## Finding a target density among crystals that contain palladium

Among 10 crystals that contain palladium, one with a density of 8.5 g/cm³ ± 0.2 g/cm³ is to be found. AM05 calculations in SIESTA 5.4.2 are made for one candidate at a time. The table below gives the known mean atomic mass of every candidate.

| candidate | structure | mean atomic mass (u) |
|---|---|---|
| Rb2PdCl4 | P4/mmm | 60 |
| PdSi | Pnma | 67 |
| Pd2Si | P-62m | 80 |
| SrPd2 | cubic Laves | 100 |
| SrPd2P2 | I4/mmm | 72 |
| PdPtTe4 | P2/m | 135 |
| CuPd2Sn | Heusler | 99 |
| PdSn | Pnma | 113 |
| InAuPd2 | P4/mmm | 131 |
| NiPd3Si2Ge2 | Pm | 72 |

The candidates were chosen with the help of a trend seen in earlier results for crystals that contain palladium: where the mean atomic mass is higher, the density is mostly higher as well.

The first candidate is PdSn, for which 9.8 g/cm³ is obtained.

Since the value is too high, a lower mean atomic mass is looked for. SrPd2 (100 u) is chosen and gives 8.5 g/cm³.

This crystal is therefore the one that was sought, and the search ends after two runs.